SnSiO4 (Cmmm): minimum direct gap against strain along [100] under uniaxial stress

Search for the strain along [100] under uniaxial stress that brings the minimum direct gap of SnSiO4 (Cmmm) to 1.60 eV, within 0.01 eV, using PBE+D3 calculations in SIESTA. Possible settings for the runs: -1.6, -0.8, 0, +0.8 and +1.6 % only.

Began at 0 % and got 1.54 eV.

That is below the target. With only one point the direction is unclear, so a second run at -1.6 %, giving 1.67 eV.

The last two runs, joined by a straight line, meet the target at roughly -0.74 %. Using -0.8 %, the nearest available, gives 1.60 eV.

That meets the target of 1.60 eV within tolerance. No further runs needed.